Which of 12 films with (001) faces has an ionisation energy of 6.17 eV, within 0.20 eV? Candidates are calculated one after another with r2SCAN in VASP 6.6.1. The band gap of each candidate is known from earlier calculations and is listed below.

| candidate | crystal structure | film | band gap (eV) |
|---|---|---|---|
| HfO2(001) | Pbca | 5.1 Å | 3.7 |
| LiInSi2O6(001) | C2/c | 5.1 Å | 1.8 |
| TiO2(001) | P2_1/c | 10.0 Å | 3.2 |
| YNbO4(001) | P2/c | 5.3 Å | 4.6 |
| NaSbO2(001) | C2/c | 10.9 Å | 2.0 |
| BaSe(001) | rock salt | 13.3 Å | 2.4 |
| LiNbO3(001) | C2/c | 9.8 Å | 3.2 |
| AlSiP3(001) | Pnma | 6.1 Å | 1.4 |
| SnS2(001) | Fd-3m | 10.4 Å | 1.2 |
| MgS(001) | rock salt | 12.9 Å | 3.4 |
| YN(001) | rock salt | 7.4 Å | 0.8 |
| KHgS(001) | C2/m | 21.3 Å | 1.3 |

Among films with (001) faces, a larger band gap has mostly been found together with a higher ionisation energy in earlier calculations, and the search is guided accordingly. For TiO2(001), the first candidate, the ionisation energy comes out as 8.02 eV. This is too high, so a crystal with a smaller band gap is taken next: LiInSi2O6(001), with 1.8 eV. It gives 6.23 eV. The crystal sought is thus identified after two runs.